I searched for the share of Sb replaced by As that gives TiCoSb (half-Heusler) a band gap of 1.196 eV, accepting a deviation of 0.010 eV. All runs used PBE with VASP. It should be said that the calculations are restricted to 0, 25, 50, 75 and 100 %.

At 0 %, the calculation gives 1.048 eV. An extreme setting was used first, and the value it produced is too low. The remaining options are all on one side, so the next run is at 50 %, with the result 1.116 eV. The last step went the right way but not far enough, so the next run was at 75 %, further on. It gave 1.189 eV. With the result inside the tolerance, the search stops at this point.